We search among 12 crystals of space group P3m1 for one with a density of 3.92 g/cm³ within 0.10 g/cm³, computing one candidate at a time with PBE+D3(BJ) in VASP. The mean atomic mass is already known for every candidate. The table lists it:

```
candidate     mean atomic mass (u)
WMoTe2S2                     99.85
Zr4SeS7                      55.69
BiSb2Te3                    139.22
Hf2SeS3                      88.69
ZrNb4TeSe9                   86.75
CuI                          95.22
NbPI                         83.59
NbSbAs2Cl2                   72.57
Si2GeC                       35.20
Bi3Sb3Te4Se2                138.38
HfTiS4                       59.10
ZnHgAsI                     116.95
```

For crystals of space group P3m1, earlier results link a higher mean atomic mass with a higher density in most cases. The next choice relies on this.

1. The first candidate is BiSb2Te3, and its density comes out as 7.23 g/cm³.
2. Since the result is too high, we go to a lower mean atomic mass: Zr4SeS7, at 55.69 u, gives 4.18 g/cm³.
3. Too high. Next comes Si2GeC, with a lower mean atomic mass of 35.20 u. We obtain 3.88 g/cm³.

That is within the tolerance, so the search has found its crystal.